Searching among crystals of space group Cmmm for a given effective electron mass

Using PBEsol in Quantum ESPRESSO 7.5, we calculate the effective electron mass of one candidate after another from 15 crystals of space group Cmmm until one comes within 0.020 mₑ of 0.561 mₑ.

Each candidate's band gap, known from earlier work of this kind, is given in the table that follows.

```
candidate	band gap (eV)
KAl2TlH8	1.3
ScAlIn2N4	1.1
Ca2Cl2O	3.5
Si3CO8	2.1
Na2YTe2F	0.8
HfTiO4	2.2
Ba3Zr2HfO9	3.3
ScAsO4	0.7
CaHgF4	2.4
HfGe2SnO8	1.8
KAl2TlF8	5.0
Si3GeO8	3.9
Na2YS2F	1.4
ZrSnO4	2.1
Na2YSe2F	1.2
```

For crystals of space group Cmmm, previous results indicate that the effective electron mass is mostly larger where the band gap is larger. The search makes use of this when choosing the next crystal.

We start with KAl2TlH8. Its effective electron mass is 0.319 mₑ. That is too low, so the next candidate is a crystal with a larger band gap: CaHgF4, whose band gap is 2.4 eV. It gives 0.585 mₑ. From the last two results, a straight line suggests a band gap of about 2.3 eV. The remaining candidate closest to this is HfTiO4 (2.2 eV), giving 0.971 mₑ. This goes against the rule of thumb: HfTiO4 lies further from the target than before. Band gap is therefore not all that matters, and we carry on. Since the value exceeds the target, the next candidate should have a smaller band gap. This is Na2YS2F, at 1.4 eV, which yields 0.396 mₑ. The last two results, taken on a straight line, point to a band gap of about 1.6 eV. We therefore take HfGe2SnO8, whose band gap of 1.8 eV is nearest, and obtain 0.281 mₑ. The result for HfGe2SnO8 runs against the expected tendency and moves away from the target. Other things besides band gap must play a part, so the search continues. Since the value falls short of the target, the next candidate should have a larger band gap. This is Si3CO8, at 2.1 eV, which yields 0.555 mₑ. The result fits the target, so this is the crystal in question. In all, six runs were made.